Target: a band gap of 3.4 eV, within 0.1 eV. Candidates: 9 crystals that contain barium. I calculate them one by one with optB88-vdW, in CP2K.

From previous calculations, the candidates have the following mean nearest-neighbour distances:

| candidate | structure | mean nearest-neighbour distance (Å) |
|---|---|---|
| Ba2ZrO4 | I4/mmm | 2.2823 |
| BaLiP | P6_3/mmc | 2.8758 |
| BaZrHfPbO6 | Pmmm | 2.2606 |
| Ba3SrBiSb | Imm2 | 3.5845 |
| Ba3SrSb2 | Immm | 3.5590 |
| BaCaZrHfO6 | F-43m | 2.2404 |
| BaZrS3 | P3m1 | 2.6973 |
| Ba3PbS4 | Pm-3m | 3.1851 |
| BaGeCl4 | P4/nmm | 2.7509 |

I rely on a trend seen in earlier results for crystals that contain barium: a larger mean nearest-neighbour distance usually means a smaller band gap.

BaZrS3 comes first. It gives 1.2 eV. That is below the target. Next is BaCaZrHfO6, with a smaller mean nearest-neighbour distance of 2.2404 Å. Result: 3.5 eV. This crystal fits, which ends the search.